# Solution: a crystal among films with (11-20) faces with a set ionisation energy

Problem: find a crystal among 12 films with (11-20) faces with an ionisation energy of 4.695 eV, within 0.070 eV. Method: calculate the ionisation energy with revPBE+D3(BJ) in VASP, candidate by candidate. These calculations use structures that had already been relaxed with PBE.

Earlier calculations give the band gap of each candidate, as listed in the table below.

| candidate | crystal structure | film | band gap (eV) |
|---|---|---|---|
| Ge3Sn(11-20) | R3m | 8.5 Å, H-capped | 0.72 |
| CaAl2Ge2(11-20) | P-3m1 | 8.4 Å | 0.37 |
| AlInAs2(11-20) | R3m | 6.3 Å | 0.51 |
| MgZnSeS(11-20) | P3m1 | 8.1 Å | 2.70 |
| AlGaInAs3(11-20) | P3m1 | 4.2 Å | 1.78 |
| MgCdSeS(11-20) | R3m | 8.4 Å | 2.27 |
| AlBAs2(11-20) | R3m | 9.3 Å | 0.46 |
| In2SbP(11-20) | R3m | 8.9 Å | 0.91 |
| AlGaCu2O4(11-20) | P-3m1 | 7.4 Å | 0.91 |
| GaIn2SbAs2(11-20) | P3m1 | 6.6 Å | 0.44 |
| Zn2SeS(11-20) | R3m | 5.9 Å | 2.24 |
| Cd2SeS(11-20) | P3m1 | 6.4 Å | 1.94 |

The choice is guided by earlier results for films with (11-20) faces, in which a larger band gap mostly comes with a higher ionisation energy.

1. For the first candidate, AlBAs2(11-20), the calculation gives 4.845 eV.
2. The result is above the target. We therefore turn to a crystal with a smaller band gap, namely CaAl2Ge2(11-20) (0.37 eV), and obtain 3.761 eV.
3. The value falls short of the target, which points to a crystal with a larger band gap. GaIn2SbAs2(11-20) has 0.44 eV, and its calculation gives 4.720 eV.

No further crystals need to be checked, since this one is within the tolerance of the target.